We want to find the biaxial strain in the (001) plane at which Al2GaInO6 (Cm) has a density of 5.02 g/cm³, within 0.01 g/cm³. The runs are done with MACE-MPA-0, using MACE 0.3.16. It is worth stating the constraint explicitly: the only settings available for runs are -0.5, 0, +0.5 and +1 %.

A first run at +0.5 % yields 4.96 g/cm³. The value so far is too low. Since stretching a crystal usually lowers its density, the next setting should lie on the side this indicates, and so we take −0.5 %, which gives 5.02 g/cm³. This result is within the tolerance, so the search is finished.